### Which of the films with (11-20) faces that contain oxygen has the wanted ionisation energy?

Task: which of 12 films with (11-20) faces that contain oxygen has an ionisation energy of 2.12 eV, within 0.20 eV? We calculate the ionisation energy with PBEsol in VASP, one candidate at a time. For each candidate, the mean nearest-neighbour distance is known from earlier work. Here are the values.

<table>
<tr><th>candidate</th><th>crystal structure</th><th>film</th><th>mean nearest-neighbour distance (Å)</th></tr>
<tr><td>BeO(11-20)</td><td>wurtzite</td><td>8.1 Å</td><td>1.587</td></tr>
<tr><td>La2ZnNiO6(11-20)</td><td>R-3</td><td>8.2 Å</td><td>1.967</td></tr>
<tr><td>MgZnO2(11-20)</td><td>P-6m2</td><td>5.2 Å</td><td>1.963</td></tr>
<tr><td>ScAlMgO4(11-20)</td><td>R3m</td><td>6.5 Å</td><td>1.887</td></tr>
<tr><td>Li2TaSbO6(11-20)</td><td>R-3</td><td>7.8 Å</td><td>1.919</td></tr>
<tr><td>LiInO2(11-20)</td><td>R-3m</td><td>6.4 Å</td><td>1.993</td></tr>
<tr><td>CaHfO2F2(11-20)</td><td>R3m</td><td>7.4 Å</td><td>2.068</td></tr>
<tr><td>KGdO2(11-20)</td><td>R-3m</td><td>3.5 Å</td><td>2.223</td></tr>
<tr><td>Y2O3(11-20)</td><td>P-3m1</td><td>7.3 Å</td><td>2.157</td></tr>
<tr><td>GaAgO2(11-20)</td><td>P3m1</td><td>9.4 Å</td><td>1.937</td></tr>
<tr><td>MgGeO3(11-20)</td><td>R-3</td><td>5.0 Å</td><td>1.863</td></tr>
<tr><td>BaSrO2(11-20)</td><td>P-6m2</td><td>5.5 Å</td><td>2.388</td></tr>
</table>

Which candidate comes next? For films with (11-20) faces that contain oxygen, earlier results help. A larger mean nearest-neighbour distance there mostly means a lower ionisation energy. We start with BeO(11-20). Its ionisation energy comes out as 7.37 eV. This is too high. So we pick a crystal with a larger mean nearest-neighbour distance: KGdO2(11-20), with 2.223 Å. It gives 3.37 eV. The result is too high, so we go to a larger mean nearest-neighbour distance. The next candidate is BaSrO2(11-20) (mean nearest-neighbour distance 2.388 Å). We get 2.25 eV. This matches the target of 2.12 eV. The search ends here.